This memo tracks a search over 10 crystals that contain carbon. Target elastic constant C44: 107 GPa, within 3 GPa. Runs use PET-MAD-S 1.6 in UPET 0.3.1, one crystal at a time. From earlier calculations, the formation energy of every candidate is known. It is listed below.

| candidate | structure | formation energy (eV/atom) |
|---|---|---|
| ZrNbCN | P3m1 | −1.2374 |
| TaRuWC | P-6m2 | −0.2411 |
| WSiC2 | P-4m2 | 0.3645 |
| ZrTiC2 | I4_1/amd | −0.9749 |
| Ta2AlC | R-3m | −0.5656 |
| TiNbAlC | P6_3mc | −0.7479 |
| Hf3Mo3C2N4 | P3m1 | −0.7744 |
| Ta2C | CdI2 type | −0.7180 |
| Hf3W2C5 | I-4m2 | −0.1553 |
| HfTi3C4 | P4/mmm | −1.0340 |

Guide for the choice: among crystals that contain carbon, a higher formation energy has mostly come with a lower elastic constant C44 in earlier results.

Start: WSiC2, with an elastic constant C44 of 59 GPa. The result is below target. We move to a lower formation energy and pick TaRuWC (−0.2411 eV/atom). Result: 85 GPa. By a straight line through the last two results, the target lies near −0.7535 eV/atom in formation energy. TiNbAlC is closest at −0.7479 eV/atom. It gives 137 GPa. The last two results, on a straight line, point to a formation energy of about −0.4555 eV/atom. Ta2AlC (−0.5656 eV/atom) is nearest and gives 106 GPa. The target was 107 GPa. This crystal meets it, so the search stops.